Finding a crystal with a chosen minimum direct gap among crystals of space group Pm that contain selenium

Using HSE06 in VASP, we calculate the minimum direct gap of 11 crystals of space group Pm that contain selenium, one at a time, until we find one at 0.36 eV within 0.05 eV. For the geometry, we relied on structures that had already been relaxed with PBE+D3(BJ). For every candidate, the mean atomic mass is known in advance and listed below.

<table>
<tr><th>candidate</th><th>mean atomic mass (u)</th></tr>
<tr><td>Ga8Te2Se5S</td><td>77</td></tr>
<tr><td>ZrHf3Se3S5</td><td>85</td></tr>
<tr><td>ScBi2SbTe4Se2</td><td>125</td></tr>
<tr><td>Mo4Te2Se3S3</td><td>81</td></tr>
<tr><td>Bi3SbTe3Se3</td><td>137</td></tr>
<tr><td>NbBiSe2S2</td><td>87</td></tr>
<tr><td>WMoSe2S2</td><td>84</td></tr>
<tr><td>WMoSeS3</td><td>76</td></tr>
<tr><td>PtSnSe2S2</td><td>89</td></tr>
<tr><td>ZrTiSeS5</td><td>47</td></tr>
<tr><td>ZrHf3Se4S4</td><td>89</td></tr>
</table>

Earlier results for crystals of space group Pm that contain selenium show that those with a higher mean atomic mass mostly have a smaller minimum direct gap. We use this to guide the choice among the candidates. First up is PtSnSe2S2. Its minimum direct gap is 1.12 eV. The result is above the target. We therefore move to a higher mean atomic mass and try ScBi2SbTe4Se2 (125 u), which gives 1.13 eV. Here the rule of thumb did not hold, since ScBi2SbTe4Se2 moved the result away from the target. The mean atomic mass is only part of the picture, and the search continues. We are too high, which points to a crystal with a higher mean atomic mass. With 137 u, Bi3SbTe3Se3 fits, and it gives 0.37 eV. So this crystal is the one we were searching for, and we can stop here.